How the biaxial strain in the (001) plane controls the volume per atom of CsHgF3 (cubic perovskite)

For CsHgF3 (cubic perovskite), where does the volume per atom hit 18.93 Å³, to within 0.04 Å³, as we vary the biaxial strain in the (001) plane? We find out with PBEsol in VASP. We're limited here, because the only settings available for a run are -1.2, 0, +1.2 and +2.4 %.

Beginning at 0 %, the result is 19.20 Å³. The value so far is too high, and since stretching a crystal usually gives it more volume, the next setting to try is -1.2 %, which gives 18.93 Å³. This lands close enough to 18.93 Å³, so we are done after two runs.